This search looks for the biaxial strain in the (001) plane that gives PbZrO3 (Amm2) a minimum direct gap of 3.54 eV, within 0.01 eV. Each run is a calculation with LAK in VASP 6.6.1. The calculations could be run only at -1.6, -0.8, 0, +0.8 and +1.6 %.

A first run at 0 % returns 3.49 eV. That is too low. A single run does not show which way to go, so a second run follows at -1.6 %. It gives 3.54 eV. This result is close enough to the target of 3.54 eV. The search is over after two runs.